The question here: at what biaxial strain in the (0001) plane does the mean nearest-neighbour distance of Pb4SeS3 (R-3m) reach 3.013 Å, within 0.002 Å? We answer it with MACE-MPA-0 calculations in MACE. Keep in mind that the runs are limited to -4.5, -3, -1.5 and 0 %.

The first run, at 0 %, gives 3.027 Å.

We are too high at the moment. Recall that stretching a crystal usually moves its atoms apart. Following that, we try −3 % next, which gives 3.001 Å.

A straight line through the last two runs reaches the target at about −1.6 %. The nearest available setting is −1.5 %, and it gives 3.014 Å.

This lands close enough to 3.013 Å, and we stop.